Volume per atom as a selection criterion for crystals that contain nickel

Among 11 crystals that contain nickel we look for a crystal whose volume per atom is 18.5 Å³ to within 0.3 Å³. Each candidate is calculated separately with LDA, using ABINIT.

The search is guided by the mean atomic mass, which is known for all candidates:

| candidate | structure | mean atomic mass (u) |
|---|---|---|
| Al2NiCu | R3m | 44.1 |
| NiRh3 | P-6m2 | 91.9 |
| Al2NiRh | Heusler | 53.9 |
| Ni2Si | I4/mmm | 48.5 |
| InNiBi | half-Heusler | 127.5 |
| YNiSb | half-Heusler | 89.8 |
| ScNiBi | half-Heusler | 104.2 |
| InNiSb | half-Heusler | 98.4 |
| ZrNi2Sn | Heusler | 81.8 |
| HfNi2Sn | Heusler | 103.6 |
| InNiSn | half-Heusler | 97.4 |

Among crystals that contain nickel, earlier results show a common trend: the higher the mean atomic mass, the larger the volume per atom, in most cases. This trend directs the search.

We start with InNiSb, which gives 19.1 Å³. Since the value exceeds the target, we turn to a crystal with a lower mean atomic mass, NiRh3 (91.9 u). Its result is 12.6 Å³. Linear estimate from the last two results: the target should lie at a mean atomic mass near 97.8 u. The closest remaining candidate is InNiSn, with 97.4 u. Its result is 18.7 Å³. This crystal is the one sought, and the search ends.